We seek the biaxial strain in the (001) plane at which the minimum direct gap of Ba4ZrHf3S2O10 (P4mm) reaches 2.180 eV within 0.010 eV, using calculations with PBE in VASP. Calculations are available only at -1, 0, +1 and +2 %.

The first run, at -1 %, gives 2.443 eV.
The first run used an extreme setting and gave a value above the target, so only settings on one side remain. The next is +1 %, which gives 2.230 eV.
The result moved toward the target without reaching it, so we continue to +2 %, which gives 2.184 eV.
The result matches the target of 2.180 eV within tolerance, and no further runs are needed.